### Which share of Sn replaced by Pb brings SnTe (rock salt) to the set mean nearest-neighbour distance

The question is at which share of Sn replaced by Pb the mean nearest-neighbour distance of SnTe (rock salt) comes to 3.2009 Å, within 0.0040 Å. It is settled by MACE-MPA-0 calculations run in MACE. We can run at 0, 25, 50, 75 and 100 %, nothing in between.

A first calculation at 100 % yields 3.2826 Å. First run at an end of the range: too high. Remaining settings all lie on one side, and 75 % is next, with 3.2634 Å. Right direction, but too short a step. Going further, to 50 %, gives 3.2432 Å.

Not far enough yet. The next run, further along at 25 %, gives 3.2220 Å. A straight line through the last two runs reaches the target at about 0 %. The nearest available setting is 0 %, which gives 3.1985 Å. The search ends with this run, as the result lies within the tolerance.